There are 12 crystals of space group Cm that contain oxygen to choose from. We want one with a density of 5.8 g/cm³, give or take 0.1 g/cm³. We calculate one candidate at a time with SevenNet-l3i5 in SevenNet 0.13.0.

We already know the mean atomic mass for all candidates. The table shows these values.

| candidate | mean atomic mass (u) |
|---|---|
| MgCd4O5 | 55.39 |
| AlGaIn2O6 | 42.23 |
| MgSnO3 | 38.20 |
| HfTiNb2O8 | 45.01 |
| SiGeN2O | 28.95 |
| ScZn2Al3O8 | 27.48 |
| ZrHfSi2O8 | 37.82 |
| ZnSiO3 | 28.29 |
| MgZn5O6 | 37.27 |
| Hf5SN5O | 84.21 |
| CaZn4CdO6 | 42.50 |
| ScAlGa2O6 | 30.74 |

The choice was guided by earlier results for crystals of space group Cm that contain oxygen. In that group, those with a higher mean atomic mass mostly have a higher density.

For AlGaIn2O6, the first candidate, we get 5.6 g/cm³.

This is too low. So we pick a crystal with a higher mean atomic mass: HfTiNb2O8, with 45.01 u. It gives 5.8 g/cm³.

This result is within the tolerance, so the search is over. This is the crystal we wanted.